The pressure at which TiCrP (P-62m) reaches a given change in volume per atom

Target: a change in volume per atom of -2.22 % for TiCrP (P-62m), within 0.30 %. Variable: pressure. Method: r2SCAN in VASP. The set of possible settings is fixed. It consists of 5, 10, 15 and 20 GPa.

The first run is at 15 GPa. It gives -5.89 %. A second run is needed to find the direction, since the value is too low. At 5 GPa it gives -2.17 %. The result is close enough to the target -2.22 %. No further run is needed. The runs, interpolated, place exactly -2.22 % near 5.13 GPa.